### Search for a volume per atom target among crystals of space group P-42m

Target: volume per atom = 10.3 Å³ ± 0.8 Å³. Candidates: 8 crystals of space group P-42m. Method: LAK in VASP, one candidate per run. For every candidate the mean atomic mass is available in advance:

```
candidate   mean atomic mass (u)
ZrHf2NbO8                   55.8
ZrHf2GeO8                   54.1
LiTaCu2S4                   55.4
Ga4Sb2AsP                   78.5
LiTaCu2Te4                 103.2
In4SbAsP2                   89.7
LiTaCu2Se4                  78.9
ZrHf2SiO8                   50.4
```

Rule from earlier results, limited to crystals of space group P-42m: a higher mean atomic mass mostly goes with a larger volume per atom. This rule guides the choice.

Calculation begins with Ga4Sb2AsP, which gives 26.3 Å³. Too high. Next: ZrHf2SiO8, with a lower mean atomic mass (50.4 u). Result: 10.6 Å³. This crystal is the one sought, and the search ends after two runs.